The strain along [0001] under uniaxial stress is sought at which the mean nearest-neighbour distance of Na2Ni3Pd3Ge4 (P6/mmm) comes to 2.562 Å, within 0.001 Å. The mean nearest-neighbour distance is calculated with PET-OMat-S in UPET 0.3.1. Restriction: the setting is limited to -1, -0.5, 0, +0.5 and +1 %.

Starting at 0 %: 2.567 Å. Result so far: too high. Known relation: stretching a crystal usually moves its atoms apart. Next setting accordingly: -0.5 %. Value: 2.565 Å. The linear estimate is about -1.25 %, and the nearest setting available is -1 %. It gives 2.562 Å. This is within the tolerance, and the search ends.